This memo covers a search through 11 crystals that contain zinc for a band gap of 0.751 eV, with a tolerance of 0.070 eV. I run optB88-vdW calculations in CP2K on one candidate at a time. Before these calculations, all structures had been relaxed with r2SCAN. The mean atomic mass is already known for every candidate and is listed below.

```
candidate           mean atomic mass (u)
Mg3Zn4HgS8 (R3m)                   49.47
Cu2ZnSnSe4 (I-42m)                 78.38
Mg3ZnTeSe3 (Imma)                  62.85
Zn3SeS2 (Imm2)                     56.54
ZnCdTe2 (P3m1)                    108.25
Mg4Zn3O7 (R-3m)                    28.95
CdZnS2 (Pmn2_1)                    60.48
ZnIn2Se4 (I-4)                     87.27
ZnCuAgPt (Pmm2)                   107.97
ZnHgSeS (P3m1)                     94.25
ZnCd4Te5 (R3m)                    115.30
```

Earlier results for crystals that contain zinc show that those with a higher mean atomic mass mostly have a smaller band gap. This relation guides the choice among the candidates. For Mg4Zn3O7, the first candidate, I get 2.072 eV. Since the result is above the target, I picked a crystal with a higher mean atomic mass: Cu2ZnSnSe4, at 78.38 u. It gives 0.000 eV. Linear estimate from the last two results: a mean atomic mass of about 60.46 u. Nearest remaining candidate: CdZnS2, with 60.48 u. Result: 1.384 eV. The straight line through the last two results meets the target near a mean atomic mass of 68.67 u, so I ran Mg3ZnTeSe3, whose mean atomic mass of 62.85 u is the closest left. It gives 0.670 eV. After four runs, I have no candidate to propose. The results and the rule I followed point to a mean atomic mass between 60.48 u and 62.85 u for the wanted crystal, yet every untried candidate lies outside that range. Of the crystals computed, Mg3ZnTeSe3 came closest, with 0.670 eV.